Which of the crystals that contain barium has the wanted effective hole mass?

Using rSCAN in VASP 6.6.1, I calculate the effective hole mass of one candidate at a time until one of 13 crystals that contain barium reaches 1.6 mₑ, within 0.1 mₑ. For each candidate, the band gap is known from earlier calculations and is given here.

| candidate | band gap (eV) |
|---|---|
| Ba4SrO5 (I4/m) | 2.5 |
| Ba4CaO5 (I4/m) | 2.5 |
| BaSc2ZrO6 (P4/mmm) | 1.6 |
| BaZrGa2O6 (P4/mmm) | 1.9 |
| BaSrZr2O6 (R3m) | 3.8 |
| BaCa2PbBiSbS (I4mm) | 0.6 |
| BaSrTi2O6 (P4mm) | 2.2 |
| BaSe (rock salt) | 2.4 |
| BaW2PbO8 (I-4) | 4.0 |
| Ba2ZrSnO6 (P4/mmm) | 3.0 |
| Ba2SbCl (R-3m) | 1.1 |
| BaHf2PbO6 (Amm2) | 4.2 |
| BaZrAl2O6 (P4/mmm) | 2.1 |

Among crystals that contain barium, a larger band gap mostly goes with a larger effective hole mass, as earlier results show. This tells me which candidate to try.

1. I start with BaZrGa2O6, whose effective hole mass comes out as 1.2 mₑ.
2. Too low, so the next candidate should have a larger band gap. I pick Ba4SrO5, with 2.5 eV, which gives 1.0 mₑ.
3. With Ba4SrO5 the value moved the wrong way, which shows that the band gap is not the only thing that matters. The search goes on. Since the value is too low, I choose a crystal with a larger band gap, namely BaSrZr2O6 at 3.8 eV. Its result is 1.3 mₑ.
4. The value falls short of the target, so I move to BaHf2PbO6, whose band gap of 4.2 eV is larger. The calculation gives 1.6 mₑ.

That matches the target of 1.6 mₑ, and I stop after four runs.